We have 14 crystals that contain lutetium. We want one whose longitudinal speed of sound is 3.99 km/s, give or take 0.07 km/s. Candidates are calculated one by one with PET-OMat-S+D3(BJ) in UPET 0.3.1. From earlier calculations we have the volume per atom of all candidates. The table lists them.

```
candidate       structure  volume per atom (Å³)
Lu2ZnS4            spinel                21.996
LuVS4            I4_1/amd                22.518
Lu3NiPt2Bi3          Imm2                22.883
LaLu3N4             Pm-3m                14.484
LuTaO4               R-3m                10.873
LuScB2S6              R-3                19.568
LuNiBi       half-Heusler                20.982
La3LuN4             Pm-3m                17.086
LuNiSb       half-Heusler                19.660
Lu2HgS4            spinel                23.919
LuHO2                Pa-3                 9.908
Lu2CdS4            spinel                23.727
LuY2Ni3Sb3           P3m1                20.249
LuNiP        half-Heusler                16.050
```

Earlier results for crystals that contain lutetium show a pattern. Those with a larger volume per atom mostly have a lower longitudinal speed of sound. This guides our choice.

First up is Lu2ZnS4, with a result of 4.44 km/s.

Too high. The next candidate should have a larger volume per atom. We take Lu2HgS4 (23.919 Å³), which gives 3.94 km/s.

The search ends here. This crystal is the one.